Finding the strain along [010] under uniaxial stress that brings Sb8Te3Se9 (Pm) to a chosen volume per atom

At which strain along [010] under uniaxial stress does the volume per atom of Sb8Te3Se9 (Pm) reach 27.716 Å³, within 0.009 Å³? Calculations with PET-OMat-S+D3(BJ) in UPET 0.3.1 answer this. We can compute the crystal only at -1, -0.5, 0, +0.5 and +1 %.

Starting at 0 %, we get 27.807 Å³. The current value is too high. It is known that stretching a crystal usually gives it more volume, so the search shifts to -1 % and finds 27.713 Å³. That is within the tolerance, so the search stops here. Between the runs, an interpolation puts the exact target of 27.716 Å³ at about -0.968 %.